Matching a target electron affinity among films with (10-10) faces

To find which of 11 films with (10-10) faces came to an electron affinity of 3.96 eV, within 0.08 eV, candidates were calculated singly in GPAW with HSE06@PBE. The crystal structures had been relaxed with PBE before these calculations. Values of band gap from earlier calculations were available for all candidates and are given below.

```
candidate	crystal structure	film	band gap (eV)
NaS(10-10)	P-62m	4.4 Å	2.3
LiMgP(10-10)	P-62m	22.7 Å	1.1
Li4ICl3(10-10)	–	14 Å, I at the surface	4.3
GeC(10-10)	wurtzite	14.1 Å, H-capped	3.4
MgZnSe2(10-10)	P6_3mc	3.6 Å	3.4
GaP(10-10)	wurtzite	13.4 Å	2.1
HgTe(10-10)	P3_221	6.9 Å	1.2
Zn4SeS3(10-10)	–	13 Å, Se at the surface	2.7
InP(10-10)	wurtzite	7.3 Å	1.7
GaIn5P6(10-10)	P31m	12.5 Å	1.8
CsInI2(10-10)	P-3m1	13.4 Å	3.1
```

The search was guided by a trend seen earlier for films with (10-10) faces: where the band gap was larger, the electron affinity was mostly smaller. First, GaP(10-10) was taken, giving an electron affinity of 3.60 eV. The value lay below the target, so InP(10-10), with a smaller band gap (1.7 eV), followed. It gave 3.86 eV. To raise the value, HgTe(10-10) was calculated next, its band gap being 1.2 eV and thus smaller. The result was 3.95 eV. This crystal matched the target of 3.96 eV, and the search was ended after three runs.